For Sn (I4_1/amd), we vary the biaxial strain in the (001) plane until the minimum optical phonon frequency matches 45.3 cm⁻¹ to within 0.6 cm⁻¹, calculated with r2SCAN in the unnamed code. Runs can be carried out only at 0, +1.5, +3 and +4.5 %, with no intermediate settings.

At 0 %, the initial calculation yields 48.8 cm⁻¹. The first run used a setting at one end of the available range and gave a value above the target, so only settings on one side remain. The next run, at +3 %, gives 41.3 cm⁻¹. Drawing a straight line through the last two results points to about +1.4 %. The run at +1.5 %, closest to this, gives 44.9 cm⁻¹. The result is close enough to the target of 45.3 cm⁻¹, so no further runs are needed.